Which of 15 crystals that contain nitrogen has a transverse speed of sound of 3.403 km/s, within 0.060 km/s? The transverse speed of sound is calculated with PET-MAD-S 1.6 in UPET, one candidate at a time. The mean atomic mass of each candidate is already known and is listed below:

| candidate | structure | mean atomic mass (u) |
|---|---|---|
| ZrHfN2 | P4/mmm | 74.43 |
| HfTiVN3 | P3m1 | 53.22 |
| NbMo3C2N2 | Pm | 54.10 |
| TaWMo2N4 | Pmm2 | 76.59 |
| W4MoN5 | Cm | 90.13 |
| Ca3ZrHf2N6 | C2/m | 54.37 |
| TaNb3N4 | Imm2 | 64.46 |
| HfTi2TaN4 | Pmm2 | 63.90 |
| Ti2VCN2 | P3m1 | 31.12 |
| NbMoN2 | P-31m | 54.22 |
| ZrHfTi2N4 | R-3m | 52.68 |
| YGa4N5 | R-3m | 43.78 |
| HfNbN2 | P6_3/mmc | 74.85 |
| HfTa2Nb4N7 | Cm | 72.15 |
| Ti2TaNbN4 | P2/m | 53.20 |

The choice is guided by earlier results for crystals that contain nitrogen, where a lower transverse speed of sound is mostly found together with a higher mean atomic mass. We start with HfTi2TaN4. Its transverse speed of sound comes out as 4.322 km/s. That is too high, so the next candidate should have a higher mean atomic mass: TaWMo2N4, with 76.59 u. It gives 3.236 km/s. The result is too low, so the search moves to a lower mean atomic mass. For HfTa2Nb4N7, with 72.15 u, the value is 3.385 km/s. This crystal matches the target of 3.403 km/s within the tolerance, so it is the one we were looking for.